Which biaxial strain in the (001) plane yields the wanted minimum direct gap in CdGeP2 (I-42d)

At what biaxial strain in the (001) plane does the minimum direct gap of CdGeP2 (I-42d) reach 1.106 eV, within 0.020 eV? Calculations with GLLB-SC in GPAW answer this. Before these calculations, each structure was relaxed with HSE06. Calculations can be done for 0, +1.5, +3 and +4.5 % and for no other setting.

Start at 0 %. This gives 1.588 eV. The value from the first run is too high. That run used an extreme setting, so every remaining setting lies on one side. We try +1.5 % next and get 1.428 eV. A straight line through the last two runs reaches the target near +4.5 %. The nearest available setting is +4.5 %, which gives 1.109 eV. This meets the target, 1.106 eV, within the tolerance. The search took three runs.

Here are all the runs, in the order they were done.

| strain (%) | minimum direct gap (eV) |
|---|---|
| 0 | 1.588 |
| 1.5 | 1.428 |
| 4.5 | 1.109 |